Among 15 crystals of space group P4/mmm, I searched for the one whose mean nearest-neighbour distance is 2.69 Å, with a tolerance of 0.03 Å. I calculated the mean nearest-neighbour distance for each candidate in turn using AM05 in Quantum ESPRESSO 7.5. The table below lists the mean atomic mass of each candidate, which was already known.

| candidate | mean atomic mass (u) |
|---|---|
| Ca6SiSnO2 | 41.9 |
| Na2TaNbO6 | 41.6 |
| TiNbRu2 | 85.7 |
| ZrHfN2 | 74.4 |
| HfSnPb2O6 | 80.8 |
| ZrNbCN | 52.5 |
| TaNbRu2 | 119.0 |
| HfTiN2 | 63.6 |
| HgPbSeS | 129.7 |
| YInN2 | 57.9 |
| Ba2ZrPbO6 | 66.9 |
| Fe2CoPd | 69.3 |
| Pb2TeSe | 155.2 |
| Hg2TeSe | 151.9 |
| Sr2ZrPbO6 | 57.0 |

For crystals of space group P4/mmm, earlier results suggest that the mean nearest-neighbour distance is mostly larger when the mean atomic mass is higher. I used this rule to pick candidates.

1. The search started with HgPbSeS, whose mean nearest-neighbour distance turned out to be 2.87 Å.
2. To bring the result down, I went to TiNbRu2, which has a lower mean atomic mass (85.7 u). Its result was 2.65 Å.
3. This was too low, so I chose a crystal with a higher mean atomic mass next: TaNbRu2, whose mean atomic mass is 119.0 u. It gave 2.69 Å.

This crystal is the one I was looking for, so the search ended there.